Among 10 crystals that contain ruthenium, which one has a formation energy of -0.746 eV/atom, within 0.050 eV/atom? To answer this, we calculate the formation energy with PBEsol in CP2K, one candidate after another.

The table gives the mean atomic mass of each candidate. These values are known in advance.

```
candidate	mean atomic mass (u)
Zr3Ru2WSi3 (Amm2)	83
LaRu2P2 (I4/mmm)	81
Co3RuSi4 (R3)	49
Al4CoRh2Ru (P4mm)	59
Co2Pt5RuSi8 (Cm)	89
Al3Ru (R-3m)	46
Ru3Ge2 (P-6m2)	90
Sr2ZrRuO6 (I4/m)	46
Ru2AsTe (Pmm2)	101
RhRu3 (P-6m2)	102
```

Earlier results for crystals that contain ruthenium show a pattern. Those with a higher mean atomic mass mostly have a higher formation energy. This guides the choice of candidates.

1. We begin with Sr2ZrRuO6. The result is -2.649 eV/atom.
2. The result lies below the target. We therefore turn to a crystal with a higher mean atomic mass: Ru2AsTe, at 101 u. Its value is 0.135 eV/atom.
3. A linear estimate from the last two results points to a mean atomic mass near 84 u. The closest candidate left is Zr3Ru2WSi3, with 83 u. Its value is -0.867 eV/atom.
4. This is too low. The next candidate should have a higher mean atomic mass. We take Co2Pt5RuSi8, with a mean atomic mass of 89 u. It gives -0.736 eV/atom.

The result matches the target of -0.746 eV/atom. This crystal is the one sought.